**Biaxial strain in the (0001) plane as a means of setting the strain normal to the plane of Ag (hcp)**

For Ag (hcp), the question is which biaxial strain in the (0001) plane brings the strain normal to the plane to 1.28 %, within 0.10 %. This is answered by calculations with PBE in VASP. Runs are limited to -1.5, -0.75, +0.75 and +1.5 %, and no intermediate settings are available.

At +1.5 %, the starting point, the result is -1.18 %. Physically, a crystal that is stretched in a plane usually gets thinner across it. As the value so far is too low, the next run was made with -0.75 %, which yields 0.63 %. The last two results define a straight line that meets the target at about -1.56 %. At -1.5 %, the nearest setting available, the value is 1.26 %. The result is within the tolerance of the target value, so no further runs are needed.